One candidate at a time, PBE runs in VASP 6.6.1 look for a crystal among 10 crystals of space group F222 with a density of 4.4 g/cm³, within 0.2 g/cm³.

Below, the mean atomic mass of each candidate, known in advance.

```
candidate,mean atomic mass (u)
Au2TeS3,103.0
Zr5Cl,81.9
HoAuF4,73.0
Si4BN3,20.6
Nb2SiO2,49.2
TiMoGe4,72.4
GaSeF,55.9
MoH6,14.6
Na2H,15.7
TiTaSi4,56.9
```

For crystals of space group F222, earlier results suggest that the density is mostly higher where the mean atomic mass is higher, so the choice follows the mean atomic mass.

The first candidate, Au2TeS3, gives 7.5 g/cm³. To come down, the next choice is TiTaSi4, whose mean atomic mass of 56.9 u is lower. It gives 6.6 g/cm³. This is too high. The next candidate should have a lower mean atomic mass. Si4BN3, at 20.6 u, gives 2.4 g/cm³. The result is too low. Next comes Nb2SiO2, whose mean atomic mass is higher (49.2 u). It gives 3.9 g/cm³. Linear estimate: a mean atomic mass of about 58.7 u. Nearest remaining candidate GaSeF (55.9 u), result 4.9 g/cm³. Search closed without a match. The results so far and the search rule place the wanted crystal at a mean atomic mass between 49.2 u and 55.9 u, but none of the untried candidates falls in that range. The closest result was that of GaSeF, at 4.9 g/cm³.